The question here is which share of Ru replaced by Al gives ScRu (CsCl type) a lattice parameter a of 3.20 Å, within 0.01 Å. We calculate the lattice parameter a with PBEsol, using the unnamed code. We can only run the calculations at 0, 25, 75 and 100 %.

The search starts at 75 %, where the result is 3.30 Å. Because the result is too high and one run gives no direction, we add a run at 0 %, which yields 3.17 Å.

The last two runs suggest, by a straight line, that the target lies at about 17 %. We therefore run at 25 %, the closest available choice, and get 3.21 Å. This meets the target of 3.20 Å within the tolerance, and the search finishes after three runs.